## The mean nearest-neighbour distance of Hf2NbN3 (I4/mmm) as a function of strain along [001] under uniaxial stress: search for the target value

The strain along [001] under uniaxial stress at which the mean nearest-neighbour distance of Hf2NbN3 (I4/mmm) reaches 2.236 Å within 0.002 Å is sought. It is determined by MACE-MPA-0 calculations with MACE 0.3.16. The settings available for runs are limited to -2.4, -1.2, 0, +1.2 and +2.4 %.

At 0 %, a value of 2.226 Å is obtained.

It is known that stretching a crystal usually moves its atoms apart. With the current value too low, +1.2 % was therefore chosen next, and 2.231 Å was obtained.

From a straight line through the last two results, the target is expected at about +2.4 %. The run at +2.4 %, the nearest possible, gives 2.236 Å.

The target of 2.236 Å is thus met within the tolerance, and the search is concluded after three runs.